## Tuning the lattice parameter a of Na2O (antifluorite) by varying the share of O replaced by S

To find the share of O replaced by S at which Na2O (antifluorite) has a lattice parameter a of 5.517 Å (within 0.050 Å), I ran PBEsol calculations in Quantum ESPRESSO 7.5. We can run the calculations at 0, 25, 75 and 100 % and at no other setting.

The first run is at 25 % and gives 5.808 Å. Too high, and one result says nothing about the direction. The next run, at 0 %, gives 5.540 Å. That is within the tolerance, so the search stops here.